Crystals that contain niobium and the search for a wanted shear modulus

Using PET-OMat-S in UPET, we calculate the shear modulus of 13 crystals that contain niobium one after the other until one reaches 100.9 GPa within 4.0 GPa.

Earlier calculations give the formation energy of each candidate, as the following table lists.

```
candidate	formation energy (eV/atom)
Zr2HfTaNb2N6 (P3m1)	-1.384
ZrTaNbN3 (P3m1)	-1.229
Hf2NbCN2 (P3m1)	-1.374
ZrTiNb2Si8 (C222)	-0.543
Nb3V2N5 (I4/mmm)	-0.946
HfTaNbC3 (Imm2)	-0.749
TaNbSbAs (Pc)	-0.243
Ti2TaNbCo8 (P3m1)	-0.253
TaNbN2 (Cmc2_1)	-1.175
TaNbAsP (Cm)	-0.764
TaNb3N4 (P-6m2)	-1.082
NbAl5 (P6_322)	-0.220
Ta2NbRu3 (P4/mmm)	-0.279
```

The choice of the next candidate follows a trend seen in earlier results for crystals that contain niobium: a higher formation energy mostly comes with a lower shear modulus. A first calculation, for Nb3V2N5, returns 126.8 GPa. Too high a value calls for a higher formation energy. With -0.764 eV/atom, TaNbAsP fits, and its calculation yields 100.4 GPa. Here the result agrees with the target of 100.9 GPa, which identifies this crystal as the one sought.